## A search among crystals of space group P2/m for a given minimum direct gap

The target is a minimum direct gap of 0.582 eV, within 0.080 eV. There are 14 crystals of space group P2/m to choose from. Each is calculated in turn with PBEsol in CP2K 2026.2. The mean nearest-neighbour distance of every candidate is known from earlier calculations. We list them below.

```
candidate,mean nearest-neighbour distance (Å)
TaNbO5,1.8531
Ge3SnO8,1.9337
Na3Co3GeO8,2.0027
TiGe3O8,1.9153
YSc2AlN4,2.2186
SiGe3O8,1.8515
TaNbS5,2.2992
ZrHf2GeO8,2.0081
YSc2InN4,2.2774
Hf2GeSnO8,2.0067
Sc2AlGaN4,2.1316
Hf2SiGeO8,1.9020
Hf2TiGeO8,1.9676
Sc2AlInN4,2.1837
```

Among crystals of space group P2/m, a larger mean nearest-neighbour distance mostly goes with a smaller minimum direct gap. This follows from earlier results and guides the search. The search begins with TaNbO5. Its minimum direct gap is 2.673 eV. This is too high, so the next candidate has a larger mean nearest-neighbour distance: TaNbS5, with 2.2992 Å. It gives 0.504 eV. This crystal meets the target. The search took two runs.